Maximum zone-centre phonon frequency without LO shift of OsO2 (rutile) as a function of pressure

This section finds, by PET-OMAD-S calculations in UPET 0.3.1, the pressure at which the maximum zone-centre phonon frequency without LO shift of OsO2 (rutile) comes within 2.00 cm⁻¹ of 741.81 cm⁻¹. Calculations are available only at 0, 2.5, 5 and 7.5 GPa.

Starting at 7.5 GPa, the value obtained is 765.14 cm⁻¹. Run 1 was placed at a boundary setting and returned a value above the target. All remaining candidates lie on one side of it. The next run, at 2.5 GPa, returned 740.71 cm⁻¹. This satisfies the tolerance for the target value 741.81 cm⁻¹, and the search ends after two runs. Interpolation between the runs puts the exact value of 741.81 cm⁻¹ at about 2.73 GPa.